Task: among 15 single layers, identify one whose ionisation energy is 8.2 eV to within 0.1 eV. The ionisation energy is obtained with HSE06@PBE calculations in GPAW, one crystal at a time. The crystal structures had previously been relaxed with PBE+D3(BJ).

From earlier calculations, the band gaps of the candidates are as follows.

| candidate | band gap (eV) |
|---|---|
| LiBiBr4 | 3.3 |
| Mg2SnBr6 | 3.7 |
| BaSnF4 | 5.2 |
| BiSb3Te5Se | 1.0 |
| MgBr2 | 6.0 |
| Sb2Te3 | 1.2 |
| SnS2 | 2.4 |
| In2Sb2Te3Se3 | 0.9 |
| Bi2BrClO2 | 3.5 |
| HfSn2SeS5 | 1.4 |
| Re3S4Cl | 2.2 |
| NbIBrO | 1.6 |
| PtO2 | 3.2 |
| AlAgCl4 | 4.8 |
| Ga3In3Te2Se4 | 2.2 |

In earlier results for single layers, the band gap and ionisation energy mostly rise together, a larger band gap going with a higher ionisation energy. This shapes the choice.

The first candidate is Mg2SnBr6. Its ionisation energy comes out at 6.8 eV. Below target, so the next candidate has a larger band gap. This is BaSnF4, at 5.2 eV, giving 6.4 eV. BaSnF4 does not follow the rule of thumb: its result lies further from the target. Other factors besides the band gap matter, and we continue. Since the value falls short of the target, we choose a larger band gap: MgBr2 (6.0 eV), which gives 8.1 eV. This crystal therefore meets the requirement, which ends the search.